**Search over biaxial strain in the (001) plane for a chosen mean nearest-neighbour distance of ZrTa2Mo3C6 (P2/m)**

Search over biaxial strain in the (001) plane for ZrTa2Mo3C6 (P2/m): the mean nearest-neighbour distance should come to 2.1871 Å within 0.0010 Å. Calculations: PET-MAD-S 1.6, UPET. The available settings are 0, +0.8, +1.6 and +2.4 %, and no runs can be made at other values.

First run at 0 %: 2.1806 Å. The last result is too low, and stretching a crystal usually moves its atoms apart. The next run therefore uses +1.6 % and gives 2.1952 Å. On a straight line through the last two runs, the target falls at about +0.71 %. The run at +0.8 %, closest to that, gives 2.1870 Å. That lies close enough to the target of 2.1871 Å, and the search stops here after three runs.

The table gives every run in the order it was carried out.

| strain (%) | mean nearest-neighbour distance (Å) |
|---|---|
| 0 | 2.1806 |
| 1.6 | 2.1952 |
| 0.8 | 2.1870 |